## Finding the share of Co replaced by Ru at which Co5Mo3 (R32) reaches a target density of states near the Fermi level

We look for the share of Co replaced by Ru at which Co5Mo3 (R32) has a density of states near the Fermi level of 1.05 states/eV per atom. A difference of 0.02 states/eV per atom is allowed. The runs use PBEsol in VASP. The choice is limited to 0, 20, 80 and 100 %. A run at a setting in between is not possible.

The first setting is 100 %. It gives 0.99 states/eV per atom. The first run used the setting at one end of the range, and its result was too low. Only settings on one side remain. The next run uses 20 % and gives 1.19 states/eV per atom.

We draw a straight line through the last two results. It meets the target near 76 %. We run at 80 %, the closest setting, and get 1.06 states/eV per atom. The result lies within the tolerance of the target value. We stop.